### A crystal with a target minimum direct gap among crystals of space group P2_1/c

To find which of 12 crystals of space group P2_1/c comes within 0.100 eV of a minimum direct gap of 2.748 eV, I ran rVV10 in VASP 6.6.1 for one candidate at a time. Earlier calculations already give the formation energy of every candidate. They are listed below.

\begin{tabular}{lr}
\hline
candidate & formation energy (eV/atom) \\
\hline
H3CCl & -0.3239 \\
H3C4O & -0.1961 \\
TeH3C4 & 0.1557 \\
H3SeC4 & 0.0838 \\
H2SeC4N & 0.0952 \\
MoO3 & -2.1373 \\
H3CI & -0.2135 \\
H2C4NO & -0.1938 \\
H2C4SN & -0.0069 \\
As2TeH4C & 0.5118 \\
MgH6C2 & -0.1581 \\
H3CBr & -0.2646 \\
\hline
\end{tabular}

Earlier results for crystals of space group P2_1/c show that those with a higher formation energy mostly have a smaller minimum direct gap. I used this to choose the candidates. I started with H3CCl. Its minimum direct gap comes out as 5.131 eV. That is too high, so the next candidate has a higher formation energy: As2TeH4C, at 0.5118 eV/atom. It gives 1.081 eV. The linear estimate from the last two results is a formation energy of about 0.1678 eV/atom. The closest remaining candidate is TeH3C4, at 0.1557 eV/atom, giving 1.746 eV. The last two results give a linear estimate of about -0.3809 eV/atom for the formation energy. Among the remaining candidates, H3CBr is nearest at -0.2646 eV/atom. It gives 4.123 eV. A linear estimate through the last two results puts the formation energy at about -0.0215 eV/atom. The nearest remaining crystal, H2C4SN at -0.0069 eV/atom, gives 2.802 eV. This is the crystal I was looking for, so the search ends here.